At which biaxial strain in the (001) plane does the band gap of InF3 (ReO3 type) reach 3.87 eV, within 0.04 eV? Calculations with LDA in SIESTA answer this. Calculations can be done at -3.6, -2.4, -1.2 and 0 % and at no other setting.

At -1.2 %, the first run gives 3.76 eV. With the value too low and the direction unknown after one run, the next run is at 0 %. It yields 3.58 eV. A linear estimate from the last two runs puts the target at about -1.9 %. The nearest available setting, -2.4 %, gives 3.94 eV. The results for the adjacent settings -2.4 % and -1.2 % enclose 3.87 eV, yet each lies outside the tolerance. The closest result belongs to -2.4 % and amounts to 3.94 eV. Joining the two results by a straight line gives an estimate of about -1.9 % for the target.